# Searching crystals that contain lanthanum for a chosen effective hole mass

Target: an effective hole mass of 2.84 mₑ, within 0.08 mₑ. The candidates are 9 crystals that contain lanthanum. We run mBJ calculations in VASP 6.6.1, one crystal after another. We did not relax the structures again here. They had already been relaxed with r2SCAN.

Earlier calculations cover the minimum direct gap of each candidate. The values are collected in this table.

\begin{tabular}{lrr}
\hline
candidate & structure & minimum direct gap (eV) \\
\hline
La2ScAlO6 & P-6m2 & 4.6 \\
LaSc2SbO6 & R32 & 1.6 \\
LaTiNO2 & Pmma & 1.6 \\
LiLaTi2O6 & I-42m & 3.0 \\
LaTlS2 & R-3m & 2.5 \\
LaYTaNbO8 & P2 & 4.4 \\
LaHfNO2 & Pmma & 1.9 \\
Li2La2Si3O10 & I4/mmm & 4.1 \\
LaYAl2O6 & P-3m1 & 5.1 \\
\hline
\end{tabular}

In earlier results for crystals that contain lanthanum, candidates whose minimum direct gap is larger mostly have an effective hole mass that is larger. We rely on this when choosing.

For LaTiNO2, the first candidate, we get 0.64 mₑ.

Since the value is too low, we look for a larger minimum direct gap. La2ScAlO6 has 4.6 eV. It gives 2.80 mₑ.

This crystal matches the target within the tolerance. The search is done.